Goal: find the biaxial strain in the (100) plane at which the mean nearest-neighbour distance of SiGe9 (Imm2) equals 2.423 Å to within 0.001 Å. Method: Tersoff calculations in LAMMPS 22 Jul 2025. Only the following settings can be used in a run: -1.5, -1, -0.5 and 0 %.

The first setting tried is 0 %, which gives 2.430 Å.

The next run uses −0.5 % and gives 2.423 Å. This choice follows from two facts: the value so far is too high, and stretching a crystal usually moves its atoms apart.

This is within the tolerance, so the search ends.